## Finding the strain along [110] under uniaxial stress that gives Cs3ZnCl5 (I4/mcm) the wanted uniaxial stress

At which strain along [110] under uniaxial stress does the uniaxial stress of Cs3ZnCl5 (I4/mcm) reach 0.29 GPa, within 0.04 GPa? I answer this question with MACE-MPA-0+D3(BJ) calculations in MACE 0.3.16. The settings at which I am able to carry out runs are -3, -1.5, +1.5 and +3 %.

My first run is at -1.5 %. The result is -0.23 GPa. My result is too low at this point. Since more stretching needs more tensile stress, the next setting should be +3 %. It gives 0.41 GPa.

A straight line through the last two runs reaches the target at about +2.2 %. The nearest setting available is +1.5 %, which gives 0.21 GPa. Neither +1.5 % nor +3 % gives a result within the tolerance, although the target of 0.29 GPa lies between them and no setting is available in between. The closest is +1.5 % with 0.21 GPa. Interpolating linearly, I estimate that the target is reached at about +2.1 %.